# Finding the pressure that gives SrTiO3 (cubic perovskite) a set band gap

The pressure is sought at which the band gap of SrTiO3 (cubic perovskite) comes to 1.908 eV (tolerance 0.007 eV). Method: AM05 in Elk. Structures: relaxed with PBE before these calculations. The search is restricted to the settings 0, 4, 8, 12 and 16 GPa.

The run at 0 GPa comes out at 1.772 eV. With the extreme setting the value is too low, which leaves settings on one side only. 4 GPa comes next and gives 1.811 eV. The trend is right but too small, so 12 GPa follows and gives 1.879 eV. A straight line through the last two runs reaches the target near 15.4 GPa. The nearest available setting, 16 GPa, gives 1.908 eV. The result is close enough to 1.908 eV, so the search is complete after four runs.